Which biaxial strain in the (110) plane brings SiGe (zinc blende) to the set density

The question is at which biaxial strain in the (110) plane the density of SiGe (zinc blende) comes to 3.817 g/cm³, within 0.009 g/cm³. It is settled by PBEsol calculations run in Quantum ESPRESSO. Possible settings: -1, 0, +1 and +2 % only.

Run one is at -1 % and gives 3.998 g/cm³. Next run: +1 %, chosen because the value is too high and stretching a crystal usually lowers its density. It gives 3.878 g/cm³. Drawing a straight line through the last two results puts the target near +2.0 %. Next run at +2 %, the nearest available, gives 3.817 g/cm³. Close enough to 3.817 g/cm³, and the search stops here.